On the choice of pressure that gives SbI3 (R-3) a desired refractive index

Calculations with PBE+D3(BJ) in VASP are used to determine the pressure at which SbI3 (R-3) attains a refractive index of 3.587, to within 0.040. At our disposal are runs at the settings 0, 2, 4 and 8 GPa and at no others, and it is within this set that the answer has to be found.

At 2 GPa, the starting point, the result is 3.062. The value is below the target, and a single run leaves open which way to go. A further run is therefore made at 0 GPa, with the result 2.756.

The last two runs, joined by a straight line, suggest that the target is reached at about 5.4 GPa. We therefore take 4 GPa, the nearest setting, and obtain 3.264. On a linear estimate based on the last two runs the target lies at roughly 6.5 GPa. Of the settings available, 8 GPa comes closest, and there the result is 3.559. This meets the target 3.587 within the tolerance, which concludes the search after four runs.

Taken together, the runs form the sequence set out in the following table.

| pressure (GPa) | long-wavelength refractive index |
|---|---|
| 2 | 3.062 |
| 0 | 2.756 |
| 4 | 3.264 |
| 8 | 3.559 |